# Target Debye temperature among crystals of space group P4/mmm

Among 14 crystals of space group P4/mmm, a crystal with a Debye temperature of 138.02 K, within 10.00 K, is sought. Each candidate is calculated in turn with PET-OMat-S using UPET. Earlier calculations give the following values of volume per atom for the candidates.

```json
[
  {"candidate": "HfTiPd6", "volume per atom (Å³)": 15.6},
  {"candidate": "CsSnI2Cl", "volume per atom (Å³)": 44.9},
  {"candidate": "HfVCN", "volume per atom (Å³)": 10.8},
  {"candidate": "NiMo", "volume per atom (Å³)": 13.1},
  {"candidate": "La2AlGaO6", "volume per atom (Å³)": 11.5},
  {"candidate": "Ta2SiN", "volume per atom (Å³)": 14.0},
  {"candidate": "Ti2Al12WMo", "volume per atom (Å³)": 15.4},
  {"candidate": "ZrHfTi2N4", "volume per atom (Å³)": 10.9},
  {"candidate": "LiPSe2", "volume per atom (Å³)": 18.2},
  {"candidate": "ScNbGa2", "volume per atom (Å³)": 17.6},
  {"candidate": "TiAl2Co4W", "volume per atom (Å³)": 12.7},
  {"candidate": "Al3Co2Ir", "volume per atom (Å³)": 12.3},
  {"candidate": "FeRu", "volume per atom (Å³)": 12.2},
  {"candidate": "NaAs", "volume per atom (Å³)": 20.5}
]
```

In earlier results for crystals of space group P4/mmm, the Debye temperature is mostly lower when the volume per atom is larger. This relation is used to select the next candidate.

The search starts with NiMo, which gives 427.61 K.

This is above the target, so the next candidate has a larger volume per atom: NaAs, with a volume per atom of 20.5 Å³. It gives 322.51 K.

The result is too high. The next candidate, CsSnI2Cl, has a larger volume per atom (44.9 Å³) and gives 133.41 K.

The result agrees with the target of 138.02 K within the tolerance. The search ends with this crystal.